The question is at which strain along [1-100] under uniaxial stress the density of KScO2 (R-3m) reaches 3.51 g/cm³, within 0.01 g/cm³. I answered it with PBEsol calculations in VASP. For reference, the setup only allows runs at -3, -1.5, 0, +1.5 and +3 %.

I started at 0 % and got 3.57 g/cm³. As the value is too high and stretching a crystal usually lowers its density, the search shifts to +3 %. That run gave 3.51 g/cm³. This one is inside the tolerance, which ends the search.